The task is to find a crystal with an elastic constant C13 of 8.48 GPa among 13 crystals that contain cadmium. A result within 2.00 GPa counts. We run PBEsol in the unnamed plane-wave code, one candidate at a time. Before we start, here is the formation energy of each candidate, taken from earlier calculations.

```
candidate    structure  formation energy (eV/atom)
Mg2ZnCdTe4        P3m1                     −0.5889
Mg2Zn2CdSe5      I-4m2                     −0.8536
Cd5HgSeS5         P31m                     −0.5580
Zn2Cd2SeS3        P3m1                     −0.6748
AlCd2AgSe4       I-42m                     −0.5708
Mg2Cd2HgTe5        R3m                     −0.5082
Cd2TeSe           R-3m                     −0.3539
BeCdHgSe3         P3m1                     −0.4172
Ga2CdO4            I-4                     −1.6281
In2CdSiO6          R-3                     −1.7725
ZnCd5Te4Se2       P3m1                     −0.4265
SrCdGe           P-6m2                     −0.4555
CdSn4Te5            I4                     −0.2836
```

We can use a trend seen in crystals that contain cadmium. Those with a higher formation energy mostly have a lower elastic constant C13.

Candidate one is Ga2CdO4, with a result of 69.81 GPa.

Too high, so the next pick has a higher formation energy. That is Cd2TeSe, at −0.3539 eV/atom, and it comes out at 48.60 GPa.

Since the value exceeds the target, the next candidate should have a higher formation energy. This is CdSn4Te5, at −0.2836 eV/atom, which yields 8.92 GPa.

We have found the crystal we were looking for. The search is over.